Tuning the volume per atom of LaAlO3 (cubic perovskite) by strain along [111] under uniaxial stress

For LaAlO3 (cubic perovskite), the strain along [111] under uniaxial stress is varied until the volume per atom comes to 10.571 Å³ within 0.020 Å³. Method: PBEsol, program: VASP. No settings other than -4.5, -3, -1.5 and 0 % can be run.

The first run is made at −4.5 %. Result: 10.442 Å³. The value so far is too low. Since stretching a crystal usually gives it more volume, the next setting was taken on the side this indicates: −3 %, which gave 10.534 Å³. Not far enough yet. The next run is at −1.5 %: 10.629 Å³. The target of 10.571 Å³ is bracketed by the results for −3 % and −1.5 %, and these settings are neighbours, but both results are outside the tolerance. The search therefore ends without a setting. The closest result is 10.534 Å³, obtained with −3 %. A straight line between the two results gives about −2.4 %.

The runs described above are tabulated below in order of execution.

```
strain (%)  volume per atom (Å³)
−4.5                      10.442
−3                        10.534
−1.5                      10.629
```